# Which biaxial strain in the (0001) plane gives WSi3C4 (P3m1) the density I want

To find the biaxial strain in the (0001) plane at which the density of WSi3C4 (P3m1) comes to 5.84 g/cm³, give or take 0.01 g/cm³, I did a series of SevenNet-0 runs in SevenNet 0.13.0. I have 0, +0.75, +1.5 and +2.25 % to choose from when setting up runs, and nothing in between.

First run: 0 %, result 5.98 g/cm³. The result so far is too high. Since stretching a crystal usually lowers its density, I moved to +0.75 %, which gives 5.92 g/cm³. A straight line through the last two runs reaches the target at about +1.75 %. The nearest setting available is +1.5 %, which gives 5.87 g/cm³. Drawing a straight line through the last two results puts the target near +1.95 %. So next is +2.25 %, giving 5.82 g/cm³. No available setting hits the target. The results for +1.5 % and +2.25 % bracket 5.84 g/cm³, yet both miss the tolerance. I note +2.25 % as the closest, at 5.82 g/cm³, and a linear interpolation puts the target at roughly +1.95 %.